Among 10 crystals that contain niobium, one with a formation energy of -1.883 eV/atom, within 0.100 eV/atom, was sought by calculating candidates in sequence with the unnamed code and r2SCAN.

For each candidate, the volume per atom was already available from earlier calculations. These values are as follows.

| candidate | volume per atom (Å³) |
|---|---|
| TaNbP2 (P4/mmm) | 16.14 |
| NbN (P-62m) | 11.46 |
| HfNbO4 (Pmmn) | 10.84 |
| TaNb3C4 (R-3m) | 11.22 |
| Nb3Co3Si2GeSn (Pm) | 15.47 |
| LaNbO4 (P-4m2) | 12.61 |
| Nb3VC2 (P3m1) | 13.34 |
| LiNb2HO6 (R3) | 9.70 |
| NbW3 (P4/mmm) | 16.33 |
| NbRuMo (P3m1) | 15.69 |

Among crystals that contain niobium, a larger volume per atom has mostly gone with a higher formation energy in earlier results. This guided the choice of candidates.

A first calculation for LaNbO4 gave -3.050 eV/atom.

To bring the value up, I chose Nb3Co3Si2GeSn, whose volume per atom is larger at 15.47 Å³. Its result was -0.225 eV/atom.

I estimated the required volume per atom at about 13.79 Å³ with a straight line through the last two points. Nb3VC2, at 13.34 Å³, was the closest match left and gave -0.568 eV/atom.

The search produced no crystal with the desired property. The closest value, -3.050 eV/atom, was obtained for LaNbO4. According to the computed results and the selection rule, a suitable crystal should have a volume per atom between 12.61 Å³ and 13.34 Å³, but none of the candidates still untried has a volume per atom in that range.